At which biaxial strain in the (0001) plane does the density of Si3Sn (P3m1) reach 3.63 g/cm³, to within 0.01 g/cm³? We answer this with PET-MAD-S 1.6 calculations in UPET. Runs are possible only at the following settings: -2, -1, 0, +1 and +2 %.

We start at 0 % and obtain 3.58 g/cm³. The current result is too low. We know that stretching a crystal usually lowers its density, so we move to -2 %, and the value there is 3.69 g/cm³. From the last two runs, a linear estimate places the target at about -0.9 %. At -1 %, the nearest available setting, we obtain 3.63 g/cm³. The result lies within the tolerance, and the search is done after three runs.